**Screening crystals of space group Amm2 for a given maximum zone-centre phonon frequency without LO shift**

To find which of 13 crystals of space group Amm2 has a maximum zone-centre phonon frequency without LO shift of 677.19 cm⁻¹ within 20.00 cm⁻¹, I calculated the candidates one by one with MACE-MPA-0 in MACE.

Each candidate's mean atomic mass is known in advance, as shown in the table below.

\begin{tabular}{lr}
\hline
candidate & mean atomic mass (u) \\
\hline
Ni3Ag3Sn2 & 92.1 \\
CoNiC2 & 35.4 \\
ZnCu5O6 & 39.9 \\
KLaHf2O6 & 63.1 \\
La2TiFeO6 & 47.8 \\
Fe3CoNiPt & 80.0 \\
ZrTiSn2O6 & 47.3 \\
KScNb2O6 & 36.6 \\
Ga3InAsN3 & 55.1 \\
FeNiB & 41.8 \\
TiTaAl4 & 56.1 \\
CrFe2B3 & 32.7 \\
NaLaNi2O4 & 42.9 \\
\hline
\end{tabular}

To choose among the candidates, I relied on earlier results for crystals of space group Amm2: in these, the maximum zone-centre phonon frequency without LO shift is mostly lower where the mean atomic mass is higher.

The first candidate is Ni3Ag3Sn2, whose maximum zone-centre phonon frequency without LO shift comes out as 185.78 cm⁻¹.

Because this is too low, I picked Ga3InAsN3 next, with a lower mean atomic mass (55.1 u). The calculation yields 499.71 cm⁻¹.

The last two results, joined by a straight line, point to a mean atomic mass of about 34.2 u. Among those left, CoNiC2 is closest, at 35.4 u. It yields 970.76 cm⁻¹.

From a linear estimate based on the last two results, the target corresponds to a mean atomic mass near 47.7 u. The closest remaining candidate is La2TiFeO6, with 47.8 u. Its result is 717.89 cm⁻¹.

The closest value I obtained was 717.89 cm⁻¹, for La2TiFeO6. Taken together with the rule used to guide the search, the results so far place the mean atomic mass of the wanted crystal between 47.8 u and 55.1 u. Because none of the remaining untried candidates lies in that window, the search ends here without a match.